Which biaxial strain in the (11-20) plane brings the strain normal to the plane of NaLiNb2O6 (R3) to a set value?

You vary the biaxial strain in the (11-20) plane for NaLiNb2O6 (R3) until its strain normal to the plane comes to 1.5 % within 0.1 %. The calculations run in UPET with PET-OMat-S. For this task, you pick your runs from -2, -1, +1 and +2 % and from nothing else.

At -1 %, the first calculation yields 0.7 %.

So far the result is too low. We know that a crystal that is stretched in a plane usually gets thinner across it. This tells us which side to search, and the next run uses -2 %, which gives 1.5 %. This lies within the tolerance, so the search stops.